### A survey of crystals that contain zinc in search of a wanted maximum zone-centre phonon frequency without LO shift

To find a crystal among 13 crystals that contain zinc whose maximum zone-centre phonon frequency without LO shift is 263.9 cm⁻¹, within 6.0 cm⁻¹, we run Stillinger-Weber calculations in LAMMPS for one candidate at a time.

The table below lists the bulk modulus of each candidate, taken from earlier calculations.

| candidate | structure | bulk modulus (GPa) |
|---|---|---|
| Zn2Hg2SeS3 | Pm | 72.0 |
| Zn4TeSe3 | P3m1 | 75.8 |
| Zn2Cd3Te5 | R3m | 47.5 |
| Zn2HgS3 | P3m1 | 85.1 |
| Zn4CdSe4S | R3m | 66.7 |
| Zn2Cd3Hg3Se8 | Cmm2 | 56.5 |
| Zn4Cd4SeS7 | P3m1 | 75.2 |
| Zn5TeS4 | I-4m2 | 88.1 |
| ZnCd2Hg2S5 | Imm2 | 68.8 |
| Zn4Hg2Te3Se3 | P3m1 | 59.2 |
| Zn3Hg2Se3S2 | R3m | 68.0 |
| Zn4Cd3Se3S4 | R3m | 72.0 |
| Zn4Hg4Te5S3 | P3m1 | 62.4 |

For crystals that contain zinc, a higher bulk modulus mostly goes with a higher maximum zone-centre phonon frequency without LO shift, as earlier results show. We use this to choose among the candidates.

Starting with Zn4Cd4SeS7, we obtain 447.9 cm⁻¹.

The value lies above the target, so the next candidate should have a lower bulk modulus. We choose Zn2Cd3Te5 (47.5 GPa) and obtain 266.0 cm⁻¹.

The result agrees with 263.9 cm⁻¹ within the tolerance, so this is the crystal that was sought.